# Finding the biaxial strain in the (001) plane that gives CsI (rock salt) the wanted volume per atom

This memo describes a search for the biaxial strain in the (001) plane at which CsI (rock salt) has a volume per atom of 59.12 Å³, within 0.30 Å³. Each run is a calculation with PBE+D3(BJ) in CP2K. Calculations can be run only at the following settings: -3, -1.5, 0, +1.5 and +3 %.

Starting at 0 %, the calculation gives 57.51 Å³. With the result too low, the choice of the next setting follows from the fact that stretching a crystal usually gives it more volume. Running +3 % gives 60.70 Å³.

From the last two runs, a linear estimate places the target near +1.5 %. The run at +1.5 %, the nearest available setting, gives 59.10 Å³. With this result inside the tolerance, the search for 59.12 Å³ is complete after three runs.